Among 12 crystals of space group Imm2, one was sought with a transverse speed of sound of 4.4 km/s, within 0.1 km/s. The PET-MAD-S 1.6 calculations, run in UPET, took one candidate at a time.

Below are the candidates together with their volume per atom, as found in earlier calculations.

```
candidate    volume per atom (Å³)
Al5As4P                    22.430
AlIn2AsN2                  17.258
Ge3Sn2C                    22.092
Zn2BeSeS2                  18.680
Mg3CdHgSe5                 27.487
Al4GaP4N                   18.245
Zn2Hg3Te4Se                31.423
Cd3Te2Se                   33.024
AlW2Mo                     15.570
Hf2TiTaNbC5                11.451
TiNb2CN2                   10.630
Mg4CdSe4S                  26.074
```

For crystals of space group Imm2, earlier results suggested that a larger volume per atom usually meant a lower transverse speed of sound, so the search followed that lead.

Al5As4P was calculated first. Its transverse speed of sound came to 3.5 km/s. The result fell short, so a crystal with a smaller volume per atom came next. AlW2Mo, at 15.570 Å³, gave 2.9 km/s. The value for AlW2Mo ended up further from the target, so the volume per atom evidently did not settle everything. The search proceeded. With the result too low, the next pick was TiNb2CN2, whose volume per atom was smaller at 10.630 Å³. It gave 4.4 km/s. This was the crystal in question, since its value lay within the tolerance of the target.